# Selecting from crystals that contain calcium a crystal with a wanted band gap

Task: search 13 crystals that contain calcium for a band gap of 7.21 eV within 0.30 eV, running HSE06@PBE in GPAW 26.7.0 for one candidate at a time. Structures: relaxed with r2SCAN before the calculations reported here. For each candidate, the mean atomic mass is given:

| candidate | structure | mean atomic mass (u) |
|---|---|---|
| CaCl2 | Pnnm | 36.99 |
| Ca4IBr7 | Cm | 70.55 |
| CaCd2As2 | P-3m1 | 82.95 |
| Ca3CdC4O12 | P-1 | 23.63 |
| CaY2Se4 | spinel | 76.25 |
| SrCaZr2O6 | I-42m | 40.61 |
| CaF2 | fluorite | 26.02 |
| Ca2MgWO6 | P2_1/c | 38.43 |
| CaSnF6 | Fm-3m | 34.10 |
| BaCaZrHfO6 | Pm | 54.31 |
| BaCaSn2O6 | P4/mmm | 51.08 |
| CaSiF6 | Fm-3m | 22.77 |
| SrCaHf2O6 | P4/mmm | 58.07 |

Use the trend found earlier for crystals that contain calcium: a higher mean atomic mass mostly means a smaller band gap.

Calculating CaSnF6 first yields a band gap of 8.04 eV.

This is too high, so a crystal with a higher mean atomic mass comes next: Ca2MgWO6, with a mean atomic mass of 38.43 u. It gives 5.20 eV.

By a straight line through the last two points, the target needs a mean atomic mass near 35.37 u. CaCl2, with 36.99 u, is closest among the rest and yields 7.14 eV.

This is the crystal sought, found after three runs.